Task: find the strain along [11-20] under uniaxial stress at which the mean nearest-neighbour distance of Al2SbAs (R3m) reaches 2.5153 Å, within 0.0004 Å. Calculations use PET-MAD-S 1.6 in UPET 0.3.1. The available settings are limited to -2, -1, 0, +1 and +2 %, and no runs are possible in between.

Run 1 at 0 %: 2.5234 Å.

The result so far is too high, and stretching a crystal usually moves its atoms apart. On that basis the search continues with -2 %, which returns 2.5152 Å.

The search ends here, since the result is close enough to the target. Total: two runs.